Question: at which biaxial strain in the (001) plane does the in-plane stress of TiTaSiGe (Pmmm) reach -1.51 GPa, within 0.30 GPa? The answer is obtained from PET-OMat-S calculations in UPET. Calculations are available only at -2, -1, +1 and +2 %.

At -2 %, the calculation yields -3.49 GPa. The result is too low. The next setting, -1 %, was taken on the side indicated by the fact that more stretching needs more tensile stress. It gave -1.64 GPa. This satisfies the tolerance for the target value -1.51 GPa, and the search ends after two runs.